# Finding the pressure that gives InAuTe2 (P-6m2) a wanted lattice parameter a

At which pressure does InAuTe2 (P-6m2) have a lattice parameter a of 4.599 Å, within 0.002 Å? We answer this question with LDA calculations in VASP. Our runs are limited to the settings 0, 0.5, 1 and 2 GPa.

The first run, at 0 GPa, gives 4.609 Å. The current value is too high, and pressure usually shortens the lattice parameters. The next setting is therefore 1 GPa. It returns 4.591 Å. Drawing a straight line through the last two results, we place the target at about 0.56 GPa. At 0.5 GPa, the nearest setting we can use, the result is 4.598 Å. The search stops here, with three runs in total, because this value matches 4.599 Å closely enough.